### Screening crystals that contain barium for a set minimum direct gap

We search 12 crystals that contain barium for a minimum direct gap of 4.14 eV, allowing 0.10 eV either way. One candidate at a time, the minimum direct gap is calculated with HSE06@PBE in GPAW 26.7.0. For the geometry, we relied on structures that had already been relaxed with PBEsol. The table below lists the mean atomic mass of each candidate, which is already known.

```
candidate,structure,mean atomic mass (u)
BaLiGaP2,I-4m2,55.19
BaNaHfNbO6,F-43m,52.77
BaHgF4,R-3m,68.99
Ba3Nb2PbO9,P6_3/mmc,63.27
BaLiBi,P6_3/mmc,117.75
Ba3Hf2PbO9,P4/mmm,74.68
BaWO4,I4_1/a,64.19
Ba3Ta2PbO9,P-3m1,75.01
BaS,rock salt,84.70
BaPTe3,P2_1/c,110.22
BaZr2SnO6,Pmm2,53.45
Ba2InSbTe5,Cmc2_1,127.69
```

Among crystals that contain barium, a higher mean atomic mass usually goes with a smaller minimum direct gap, according to earlier results. This helps us decide which candidate to try next. We begin with BaNaHfNbO6, which gives 4.36 eV. Too high. The next candidate should have a higher mean atomic mass, so we pick BaLiGaP2, with 55.19 u, and get 1.14 eV. That is too low, so next we take a crystal with a lower mean atomic mass: BaZr2SnO6, whose mean atomic mass is 53.45 u. It gives 4.21 eV. This is the crystal we were looking for.